Which of 8 crystals that contain gallium has a minimum direct gap of 0.82 eV, within 0.03 eV? The minimum direct gap is calculated for one candidate at a time with LDA in GPAW. The table below lists the formation energy of each candidate, as known from earlier calculations.

| candidate | structure | formation energy (eV/atom) |
|---|---|---|
| GaBP2 | P3m1 | -0.1263 |
| Al3Ga3AsP5 | P3m1 | -0.4659 |
| Ga2BP3 | I-4m2 | -0.2030 |
| GaBSbAs | R3m | 0.0724 |
| Rb2GaInSe4 | I-42m | -0.9252 |
| GaInTe2 | P-6m2 | -0.2830 |
| Al2GaSbAs2 | I-4m2 | -0.2830 |
| LiGaO2 | P4/mmm | -2.1151 |

Among crystals that contain gallium, a higher formation energy has in earlier results mostly gone together with a smaller minimum direct gap. The search draws on this tendency.

1. For LiGaO2, the first candidate, the calculation yields 1.03 eV.
2. Too high a result points to a crystal with a higher formation energy. The choice is Rb2GaInSe4, with -0.9252 eV/atom. It yields 1.92 eV.
3. Contrary to the rule of thumb, Rb2GaInSe4 takes the result further from the target. Other factors besides the formation energy must play a part. We go on. The next candidate, GaBSbAs, has a higher formation energy of 0.0724 eV/atom, since the last result was too high. It gives 0.84 eV.

The result for GaBSbAs, 0.84 eV, meets the target. In total, three runs were needed.